### CsHgF3 (cubic perovskite): search over biaxial strain in the (001) plane for a target density

Goal: a density of 6.170 g/cm³ (within 0.010 g/cm³) for CsHgF3 (cubic perovskite), to be reached by adjusting the biaxial strain in the (001) plane. All runs used PET-OMat-S in UPET 0.3.1. Only the settings -1.2, 0, +1.2 and +2.4 % were available for runs.

First run at +1.2 %: 6.264 g/cm³. Result too high. Because stretching a crystal usually lowers its density, the search moved to +2.4 %, which returned 6.174 g/cm³. The result lay within the tolerance, so the search stopped there.